Among 10 films that contain nitrogen, I searched for one with a density of states near the Fermi level of 0.28 states/eV per atom, within 0.03 states/eV per atom. The calculations used PBE in VASP 6.6.1, one candidate per run.

I looked up the mean nearest-neighbour distance for each candidate in earlier calculations. The table below lists them.

```json
[
  {"candidate": "Mo2N(10-10)", "crystal structure": "P6_3/mmc", "film": "5.0 Å", "mean nearest-neighbour distance (Å)": 2.093},
  {"candidate": "CrN(11-20)", "crystal structure": "WC type", "film": "6.7 Å", "mean nearest-neighbour distance (Å)": 1.954},
  {"candidate": "ZrHf2CN2(10-10)", "crystal structure": "P-3m1", "film": "11.3 Å", "mean nearest-neighbour distance (Å)": 2.178},
  {"candidate": "HfMoCN(11-20)", "crystal structure": "P3m1", "film": "4.5 Å", "mean nearest-neighbour distance (Å)": 2.084},
  {"candidate": "Ta5V2N7(11-20)", "crystal structure": "–", "film": "10 Å, V at the surface", "mean nearest-neighbour distance (Å)": 2.138},
  {"candidate": "ScN(001)", "crystal structure": "rock salt", "film": "13.6 Å", "mean nearest-neighbour distance (Å)": 2.216},
  {"candidate": "MoN(101)", "crystal structure": "I4/mmm", "film": "5.5 Å", "mean nearest-neighbour distance (Å)": 1.920},
  {"candidate": "Ti2N(001)", "crystal structure": "I4_1/amd", "film": "11.1 Å", "mean nearest-neighbour distance (Å)": 2.058},
  {"candidate": "Fe2N(001)", "crystal structure": "Pbcn", "film": "7.1 Å", "mean nearest-neighbour distance (Å)": 1.873},
  {"candidate": "AlWCN(11-20)", "crystal structure": "P3m1", "film": "4.7 Å", "mean nearest-neighbour distance (Å)": 1.905}
]
```

The choice was guided by earlier results for films that contain nitrogen. In those, a larger mean nearest-neighbour distance mostly came with a lower density of states near the Fermi level.

The first candidate is AlWCN(11-20). Its density of states near the Fermi level comes out as 0.43 states/eV per atom. Too high, so I picked CrN(11-20), whose mean nearest-neighbour distance is larger at 1.954 Å. Its result is 0.98 states/eV per atom. With CrN(11-20), the rule of thumb failed. Other factors besides mean nearest-neighbour distance matter here. As the result exceeds the target, the next candidate has a larger mean nearest-neighbour distance. This is ScN(001), at 2.216 Å, which gives 0.01 states/eV per atom. From the last two runs, a linear estimate gives a mean nearest-neighbour distance of roughly 2.143 Å. Ta5V2N7(11-20) has 2.138 Å, the nearest of those left. The result is 0.27 states/eV per atom. That matches the target of 0.28 states/eV per atom. The search ends with this crystal, after four runs.